We seek the biaxial strain in the (110) plane at which ZrO2 (I4_1/amd) attains a minimum direct gap of 4.024 eV to within 0.010 eV, determining it through LDA calculations in CP2K. In practice this question can only be addressed at -3, -2, -1 and 0 %, since these are the only settings at which runs are possible.

The opening run is made at 0 % and returns 4.097 eV.

A value that is too high at the very end of the range leaves only the settings on one side to be tried, and the search accordingly moved to −1 %, where the result was 4.028 eV.

The result is therefore close enough to the target, and the search concluded after two runs.